Which of 13 crystals that contain palladium has an elastic constant C33 of 332.73 GPa, within 9.00 GPa? We calculate the elastic constant C33 one candidate at a time with PBE in VASP. Earlier calculations provide the formation energy of each candidate, listed below.

```
candidate          formation energy (eV/atom)
NiPd (P-3m1)                           0.0805
Ti2ZnPd (P4mm)                        -0.4114
PdIr (P4/mmm)                          0.1853
CaPd5 (P6/mmm)                        -0.3644
LaPd2Sn (P4/mmm)                      -0.6602
Co3PdSi4 (R3)                         -0.4942
NiAu2Pd (P4/mmm)                       0.0048
NiPd (WC type)                         0.0910
PdPtSi (P-62m)                        -0.7118
NiPd (P4/mmm)                          0.0299
InCuAgPd (P3m1)                       -0.0035
SrGa2Pd2 (I4/mmm)                     -0.6970
PdS (P4_2/m)                          -0.3665
```

The search relies on earlier results for crystals that contain palladium, in which a higher formation energy mostly comes with a higher elastic constant C33. We start with NiPd (P-3m1), which gives 267.67 GPa. We are below the target and move to a higher formation energy: PdIr, at 0.1853 eV/atom, yields 338.34 GPa. The result identifies this crystal as the one sought, which completes the search.